Finding the pressure that gives BAs (zinc blende) a chosen Young's modulus

For BAs (zinc blende), a Young's modulus of 311 GPa is targeted, with a tolerance of 2 GPa. The pressure is varied, and each setting is calculated with PBE in VASP 6.6.1. The calculations are available only at the following settings: 0, 3, 6, 9 and 12 GPa.

Starting at 0 GPa, the calculation returns 285 GPa. The first run was made at an extreme setting. Its result was too low. This left only the settings on one side as candidates. The next choice was 3 GPa, which gave 298 GPa. The last two runs suggest, by a linear estimate, a setting of about 6.0 GPa. The closest available one is 6 GPa. It gives 311 GPa. This result lies within the tolerance, so the search ends here.